We determine, with PBE in CP2K 2026.2, the pressure at which PbTiO3 (P4mm) attains a density of 7.18 g/cm³ to within 0.07 g/cm³. Calculations are available only at 0, 4, 8 and 16 GPa.

We begin at 8 GPa and obtain 8.23 g/cm³. Because pressure raises the density, a value that is too high points to 4 GPa. It gives 7.87 g/cm³. The linear estimate is about −3.7 GPa. Its nearest available setting, 0 GPa, returns 7.15 g/cm³. The result lies within tolerance, so the search stops after three runs.